Using r2SCAN in Quantum ESPRESSO, I searched for the biaxial strain in the (0001) plane that brings the density of states near the Fermi level of LaPd2 (P6/mmm) to 0.602 states/eV per atom, within 0.005 states/eV per atom. The geometries were relaxed with PBEsol in a separate step before I ran these calculations. Runs can be done at -2, -1, 0, +1 and +2 % and at no other setting.

I began with a run at 0 % and got 0.535 states/eV per atom. The value is too low, and one run alone does not show the direction. A second run at −2 % gave 0.600 states/eV per atom. Since this lies within the tolerance, no further runs were needed. The search took two runs in total.